## Adjusting the biaxial strain in the (0001) plane to set the volume per atom of GeSb2Te2Se2 (R-3m)

At which biaxial strain in the (0001) plane does the volume per atom of GeSb2Te2Se2 (R-3m) reach 26.549 Å³, within 0.070 Å³? Calculations with r2SCAN in VASP answer this. For this question the available settings are -3, -1.5, 0, +1.5 and +3 %, and the answer must be drawn from among them.

Starting at −1.5 %, we find 26.910 Å³.

The value so far is too high. Since stretching a crystal usually gives it more volume, the next setting lies on the side that corrects this, and it is −3 %. It gives 26.590 Å³. With this result inside the tolerance, the search is complete. It took two runs.